This report tracks a search for the biaxial strain in the (001) plane that brings the mean nearest-neighbour distance of ZrHfW4 (F-43m) to 2.8356 Å within 0.0010 Å, using PBE in VASP 6.6.1. At present, runs can be done only at 0, +1.5, +3 and +4.5 %.

Starting at +4.5 % gives 2.8264 Å. Result of the first run: too low, at the end of the range of settings. The search therefore continues on the one remaining side, with +3 %, which gives 2.8354 Å. That lies within tolerance of the target of 2.8356 Å. The search ends after two runs.